The aim is to find, among 11 crystals of space group P3m1, one with a minimum optical phonon frequency of 20 cm⁻¹, within 2 cm⁻¹. Candidates are calculated one by one with PBE+D3 in CP2K. From earlier calculations, the candidates have the following bulk moduli:

```
candidate   bulk modulus (GPa)
LuBiO3                  129.37
Cd4Hg2Se5S               48.59
GaIn2Sb3                 42.57
AlIn2AsP2                64.38
Al3SbAsP                 65.28
SiPb3                    27.88
Al2SbAs                  58.95
ZnCdTe2                  43.04
In2SbP                   47.49
GaInAsN                  83.84
Al3AsP2                  79.00
```

Within crystals of space group P3m1, earlier results indicate that the minimum optical phonon frequency is mostly higher where the bulk modulus is higher. This guides which candidate comes next.

Candidate one is GaInAsN, at 54 cm⁻¹. The value exceeds the target, which points to a lower bulk modulus. ZnCdTe2, with 43.04 GPa, gives 50 cm⁻¹. Since the result lies above the target, SiPb3 comes next, with a lower bulk modulus of 27.88 GPa. Its value is 12 cm⁻¹. Drawing a straight line through the two latest points gives a bulk modulus near 31.07 GPa, so GaIn2Sb3 (42.57 GPa) is next. It gives 31 cm⁻¹. After four runs, the search stops without a result. The results and the search rule place the wanted bulk modulus between 27.88 GPa and 42.57 GPa. None of the untried candidates lies in this interval. The nearest value came from SiPb3: 12 cm⁻¹.